## Tuning the lattice parameter a of GeFe2O4 (spinel) by varying the pressure

The task is to find the pressure at which GeFe2O4 (spinel) has a lattice parameter a of 8.2864 Å, within 0.0080 Å. The calculations are carried out with PBE in the unnamed code. The set of available settings is limited to 0, 3, 6 and 12 GPa.

At 0 GPa, the first calculation gives 8.4534 Å. At this stage the value is too high. We know that pressure usually shortens the lattice parameters, so we move to 3 GPa and obtain 8.4065 Å. From a straight line through the two most recent points, the target lies near 10.7 GPa. At 12 GPa, the nearest available setting, the result is 8.2851 Å. As this falls within the tolerance, we stop the search, having made three runs in total.

The runs discussed so far are summarised below, in the order in which they were performed.

```
pressure (GPa)	a (Å)
0	8.4534
3	8.4065
12	8.2851
```